# Which of the films that contain lithium has the wanted ionisation energy

Which of these 10 films that contain lithium comes to an ionisation energy of 7.530 eV, within 0.100 eV? Each is calculated in turn with HSE06@PBE using GPAW. The geometries come from an earlier relaxation with PBEsol. The table lists the band gap of every candidate, taken from earlier calculations.

| candidate | crystal structure | film | band gap (eV) |
|---|---|---|---|
| LiBr(001) | rock salt | 8.1 Å | 6.0 |
| LiAlO2(11-20) | R-3m | 5.6 Å | 5.1 |
| NaLiSb2Se4(010) | Cm | 5.7 Å | 1.1 |
| Li5BrCl4(010) | Immm | 10.3 Å | 6.0 |
| NaLi2H3(10-10) | P-3m1 | 13.1 Å | 3.8 |
| LiTaO3(11-20) | R3c | 5.1 Å | 5.7 |
| LiAgTe(110) | half-Heusler | 4.6 Å | 2.3 |
| Li2HIO(001) | Pnma | 13.0 Å | 4.8 |
| LiIO3(10-10) | P6_3 | 9.4 Å | 5.3 |
| NaLiY2Se4(010) | C2/m | 4.1 Å | 3.8 |

Within films that contain lithium, earlier results link a larger band gap to a higher ionisation energy in most cases. This points the search to the next candidate.

The first candidate is LiAlO2(11-20), with an ionisation energy of 7.229 eV.

To raise the result, we choose LiTaO3(11-20), whose band gap of 5.7 eV is larger. The calculation gives 7.514 eV.

The search stops here, since this crystal meets the requirement. It took two runs.